I search 10 crystals of three elements for an elastic constant C13 of 33.98 GPa ± 7.00 GPa, calculating one candidate after another with PET-OMAD-S in UPET 0.3.1. I start from the volumes per atom of the candidates, which earlier calculations provide:

| candidate | structure | volume per atom (Å³) |
|---|---|---|
| YGaN2 | P-4m2 | 14.430 |
| Ti4NbN5 | R-3m | 9.528 |
| ZrSiO | P4/nmm | 12.988 |
| ZnSnAs2 | I-42d | 25.062 |
| Be5CdSe6 | P3m1 | 18.533 |
| GaIn4Sb5 | R3m | 33.408 |
| Ta2CuRu | I4/mmm | 15.001 |
| Ru4Si3C | R3 | 12.334 |
| Si2Ge3Sn3 | P3m1 | 26.173 |
| Zr5C2N3 | R-3m | 12.162 |

I rely on a trend from earlier results for crystals of three elements: those whose volume per atom is larger mostly have an elastic constant C13 that is lower.

The first candidate is ZrSiO, and its elastic constant C13 comes out as 76.59 GPa.

That is too high, so I turn to a crystal with a larger volume per atom: Be5CdSe6, at 18.533 Å³. It gives 34.46 GPa.

Be5CdSe6 gives 34.46 GPa, close enough to 33.98 GPa. That took two runs in all.